## Screening crystals of three elements for a wanted minimum direct gap

Which of 10 crystals of three elements has a minimum direct gap of 4.390 eV, within 0.200 eV? The minimum direct gap is calculated with HSE06@PBE in GPAW 26.7.0, one candidate at a time. Before these calculations, the structures were relaxed using PBEsol. Already available for all candidates is the mean atomic mass:

| candidate | mean atomic mass (u) |
|---|---|
| Li3BN2 (I4_1/amd) | 9.94 |
| Na2CdCl4 (Pbam) | 42.88 |
| RbPbBr3 (cubic perovskite) | 106.48 |
| Al2SiO5 (Cmcm) | 20.26 |
| Pb4Se3S (I4/mmm) | 137.22 |
| NaSrP (P-62m) | 47.19 |
| ZrHf2N4 (R3m) | 72.03 |
| AlIn3P4 (P-4m2) | 61.92 |
| Al2GaAs3 (I-4m2) | 58.08 |
| Lu2HgS4 (spinel) | 96.97 |

Guide: for crystals of three elements, earlier results show a smaller minimum direct gap mostly where the mean atomic mass is higher.

1. First: RbPbBr3, giving 1.983 eV.
2. Too low. Next is Al2GaAs3, whose mean atomic mass is lower (58.08 u). Result: 2.007 eV.
3. The result is too low. Li3BN2, with the lower mean atomic mass of 9.94 u, follows and gives 4.501 eV.

The result meets 4.390 eV within the tolerance, and this crystal is the one looked for.